The share of As replaced by P that gives GaInSbAs (Pm) a chosen mean nearest-neighbour distance

At what share of As replaced by P does the mean nearest-neighbour distance of GaInSbAs (Pm) come to 2.5182 Å, within a tolerance of 0.0040 Å? Calculations with SevenNet-0 in SevenNet are used to find out. For this question the available runs cover 0, 33.3, 66.7 and 100 % only.

A first calculation at 0 % returns 2.5997 Å.

Too high at the extreme setting, so the next run moves inward. At 66.7 % the result is 2.5354 Å.

A linear estimate from the last two results puts the target near 85 %, so the next run is at 100 %, the closest setting available, and gives 2.5202 Å.

This meets the target of 2.5182 Å within the tolerance, and the search is complete.